### Volume per atom of MgSnN2 (P3m1) as a function of share of Sn replaced by Si

For MgSnN2 (P3m1), the volume per atom is to be brought to 10.680 Å³, within 0.200 Å³, by choice of share of Sn replaced by Si. Each run is a calculation with PET-OMat-S+D3(BJ) in UPET 0.3.1. The set of settings for which results can be obtained is limited to 0, 33.3, 66.7 and 100 %.

The search begins at 0 %, where the value is 14.076 Å³.

The first run lies at a limit of the range, and its result is too high. Only one direction is left. The run at 66.7 % gives 11.696 Å³.

From the last two runs, a straight line puts the target near 95 %. Taking the closest setting, 100 %, gives 10.794 Å³.

This meets the target 10.680 Å³ within the tolerance. The search ends, having taken three runs.